The aim is to find which of 12 crystals of space group P-6m2 has a density of 5.78 g/cm³, to within 0.30 g/cm³. The density is calculated for one candidate at a time with SevenNet-0 in SevenNet.

The mean atomic mass of each candidate is already known and is listed below.

| candidate | mean atomic mass (u) |
|---|---|
| Gd2GaAu2P | 135 |
| MgPbSeS | 86 |
| VWC2 | 65 |
| CoNi2Pd | 71 |
| ZrTi3N4 | 36 |
| ScAlBi2O6 | 59 |
| NbNi6Mo | 68 |
| BaSrZr2S6 | 60 |
| HfRuN2 | 77 |
| IrRu5 | 116 |
| TaInSe2 | 113 |
| KMg4AsO3 | 29 |

Among crystals of space group P-6m2, a higher mean atomic mass has mostly gone with a higher density in earlier results. The search uses this to pick the next candidate. KMg4AsO3 is tried first and gives 2.48 g/cm³. This is too low, so a crystal with a higher mean atomic mass is tried next: ScAlBi2O6, whose mean atomic mass is 59 u. It gives 6.92 g/cm³. Since this lies above the target, the next candidate is ZrTi3N4, with a lower mean atomic mass of 36 u. It gives 5.86 g/cm³. With this result the crystal sought has been found, and the search ends.